The task is to find the biaxial strain in the (0001) plane that brings the volume per atom of LaLuBiAs (R3m) to 30.52 Å³ within 0.07 Å³. To this end, calculations were performed with r2SCAN in VASP. The runs are restricted to -1.5, 0, +1.5 and +3 %, and no other settings are available.

The initial run was made at 0 % and produced 29.53 Å³. The value obtained so far is too low. Since stretching a crystal usually gives it more volume, the next run was made at +1.5 %, which gives 30.02 Å³. A straight line through the last two runs reaches the target at about +3.0 %. The nearest available setting is +3 %, which gave 30.49 Å³. The search is therefore complete, having required three runs in total.